## Finding the biaxial strain in the (001) plane at which Al6As5P (Pm) reaches a target minimum direct gap

This workflow looks for the biaxial strain in the (001) plane that brings the minimum direct gap of Al6As5P (Pm) to 1.77 eV, allowing a deviation of 0.03 eV, and answers the question with r2SCAN calculations in GPAW. Calculations are limited to a fixed set of settings, namely -4.5, -3, -1.5 and 0 %.

The initial run is made at -1.5 % and returns 1.67 eV. Because the result is too low and one run cannot tell which way to go, -3 % is tried as a second setting, giving 1.50 eV. The linear estimate from the last two runs is about -0.6 %. Taking the nearest available setting, 0 %, the calculation gives 1.79 eV. Since the result falls inside the tolerance, the search is complete after three runs.